Which of the crystals of space group R3m has the maximum zone-centre phonon frequency without LO shift we want

We have 9 crystals of space group R3m and want one whose maximum zone-centre phonon frequency without LO shift is 706 cm⁻¹, give or take 20 cm⁻¹. We calculate the maximum zone-centre phonon frequency without LO shift for one candidate after another with PBEsol in the unnamed plane-wave code.

We start with what we have, the mean atomic mass of every candidate:

```json
[
  {"candidate": "ZnCdO2", "mean atomic mass (u)": 52},
  {"candidate": "Si3C", "mean atomic mass (u)": 24},
  {"candidate": "Al4GaAs5", "mean atomic mass (u)": 55},
  {"candidate": "Si3Ge3Sn2C2", "mean atomic mass (u)": 56},
  {"candidate": "Zn4CdSe2S3", "mean atomic mass (u)": 63},
  {"candidate": "CaB3C3", "mean atomic mass (u)": 16},
  {"candidate": "AlGaIn2N4", "mean atomic mass (u)": 48},
  {"candidate": "Mg2Zn2CdS5", "mean atomic mass (u)": 45},
  {"candidate": "Al3GaInAs5", "mean atomic mass (u)": 64}
]
```

Earlier results for crystals of space group R3m show that those with a higher mean atomic mass mostly have a lower maximum zone-centre phonon frequency without LO shift. We use that to pick which candidate to try. The first candidate is ZnCdO2, which gives 556 cm⁻¹. Too low. We move to a lower mean atomic mass and take Mg2Zn2CdS5, whose mean atomic mass is 45 u. It gives 384 cm⁻¹. The result for Mg2Zn2CdS5 moves away from the target, against the rule of thumb, so mean atomic mass is not all that matters. We keep searching. Since we're below the target, we try Si3C, with its lower mean atomic mass of 24 u. It gives 712 cm⁻¹. Here we find it: this is the crystal we are after.